Goal: a density of 14.73 g/cm³, to within 0.40 g/cm³. The candidates are 14 crystals of space group P4/mmm that contain iridium. r2SCAN calculations in VASP are run for one at a time.

Each candidate comes with a known mean atomic mass:

```
candidate  mean atomic mass (u)
PdIr                        149
Al3Co2Ir                     65
HfIr                        185
Al4GaIr5                    114
IrRuSi2                      87
Al6RhIr5                    102
Hg2Ir                       198
GaIrRe6                     172
LaGa5Ir                      97
TiIrRu2                     111
NiIr                        125
MnIr                        124
TaNbIr2                     165
Ga2CoIr                      98
```

We can use a trend here. Earlier results for crystals of space group P4/mmm that contain iridium show that the density is mostly higher where the mean atomic mass is higher. This points to the next candidate.

The search begins with Hg2Ir. It gives 15.16 g/cm³. The value is above the target. Next is GaIrRe6, with a lower mean atomic mass of 172 u. It gives 19.60 g/cm³. GaIrRe6 did not follow the trend. Its result lies further from the target. Clearly mean atomic mass is only part of the picture. The search goes on. Since the value is too high, we choose Al4GaIr5, with a lower mean atomic mass of 114 u. The calculation gives 13.99 g/cm³. By a straight line through the last two points, the target needs a mean atomic mass near 122 u. MnIr is closest, at 124 u, and gives 14.91 g/cm³. Close enough. This is the crystal with a result near 14.73 g/cm³, and no more candidates are needed.